We look for a crystal with a volume per atom of 9.2 Å³, give or take 1.0 Å³, among 15 crystals of space group Pnma. The calculations use r2SCAN in VASP and are done for one candidate at a time.

We already know the mean atomic mass of all candidates:

| candidate | mean atomic mass (u) |
|---|---|
| PbZrO3 | 69.28 |
| ZrRuSi | 73.46 |
| RuSi | 64.58 |
| CsKPO3F | 38.57 |
| FeP | 43.41 |
| ZnAgF3 | 46.05 |
| LiScO2 | 20.97 |
| Sr2Sn | 97.98 |
| CoWP | 91.25 |
| CsSnBr3 | 98.27 |
| MnHO2 | 21.99 |
| Pt2Ge | 154.26 |
| CsSrBr3 | 92.05 |
| VS | 41.50 |
| Na2S | 26.01 |

Among crystals of space group Pnma, a higher mean atomic mass mostly goes with a larger volume per atom, according to earlier results. This helps us choose the next candidate.

Our first choice is CsSnBr3, which gives 37.4 Å³. The result is above the target. The next candidate should have a lower mean atomic mass, so we take MnHO2 (21.99 u) and obtain 8.8 Å³. Since this crystal meets the target, the search is finished after two runs.